Which of 10 crystals of space group C2/m that contain nitrogen has a density of states near the Fermi level of 0.47 states/eV per atom, within 0.01 states/eV per atom? We answer this by calculating the density of states near the Fermi level of one candidate after another with r2SCAN in VASP 6.6.1. Earlier calculations provide the mean nearest-neighbour distance of each candidate, listed as follows.

```
candidate,mean nearest-neighbour distance (Å)
Hf2V2CN3,2.08
ZrRu3N4,2.12
HfTa3N4,2.24
ZrNb4N5,2.19
Nb2CN,2.18
Ti2NbVN4,2.07
Zr2CN,2.31
HfNb4N5,2.18
TiNb4N5,2.15
Zr3Ti2N5,2.18
```

Earlier results for crystals of space group C2/m that contain nitrogen show that those with a larger mean nearest-neighbour distance mostly have a lower density of states near the Fermi level. This guides the choice of candidates. For Zr3Ti2N5, the first candidate, the density of states near the Fermi level comes out as 0.38 states/eV per atom. Since the result falls short of the target, the next candidate has a smaller mean nearest-neighbour distance. This is ZrRu3N4 (2.12 Å), which gives 0.48 states/eV per atom. This crystal is therefore the one sought, found after two runs.